Search among 11 crystals that contain zirconium for a shear modulus of 54.14 GPa, tolerance 4.00 GPa. Method: PET-OMat-S in UPET, one candidate per run.

The table lists the formation energy for each candidate, from earlier calculations.

| candidate | formation energy (eV/atom) |
|---|---|
| ZrHfSi2 (Pmc2_1) | -0.877 |
| Zr2CrCN2 (P-3m1) | -1.051 |
| BaZrGa6 (P4/mmm) | -0.253 |
| ZrTi3Re8 (P3m1) | -0.261 |
| ZrHf2VN4 (Cmmm) | -1.587 |
| Zr2Si3Pb (C2/m) | -0.426 |
| ZrNbCN (I4_1md) | -1.093 |
| ZrHfCu2Si4 (P4mm) | -0.488 |
| ZrTiCo4Si4 (C2/m) | -0.706 |
| ZrTaNbGa9 (Cm) | -0.302 |
| Zr3W2N5 (P-6m2) | -1.042 |

For crystals that contain zirconium, earlier results show a trend: those with a higher formation energy mostly have a lower shear modulus. The search uses this. Run 1 is ZrHf2VN4. The shear modulus comes out at 130.76 GPa. Too high, so we look for a higher formation energy. ZrHfSi2 has -0.877 eV/atom. It gives 88.70 GPa. A linear estimate puts the target at about -0.294 eV/atom in formation energy. The nearest candidate left is ZrTaNbGa9, with -0.302 eV/atom. Result: 73.13 GPa. Above target. Next candidate: BaZrGa6, whose formation energy is higher at -0.253 eV/atom. Result: 29.71 GPa. Below target. Next candidate: ZrTi3Re8, whose formation energy is lower at -0.261 eV/atom. Result: 55.88 GPa. That matches the target of 54.14 GPa. This is the crystal sought.